Finding the right share of As replaced by N for the longitudinal speed of sound of InAs (zinc blende)

For InAs (zinc blende), we want a longitudinal speed of sound of 4.47 km/s (within 0.07 km/s) and ask which share of As replaced by N gives it. Calculations with PET-OMAD-S in UPET were used to find out. The calculations could be done at 0, 25, 50, 75 and 100 % only.

The run at 100 % comes out at 5.38 km/s. The value from the first run, at the extreme setting, was too high. With only one direction left to go, we moved on to 75 %. This run gave 4.72 km/s. Since the last step helped but did not reach the target, we continued to 25 %, which gives 4.24 km/s. A linear estimate based on the last two runs gives about 49 %. We ran 50 %, as close to that as possible, and obtained 4.50 km/s. That is within the tolerance, so the search stops here.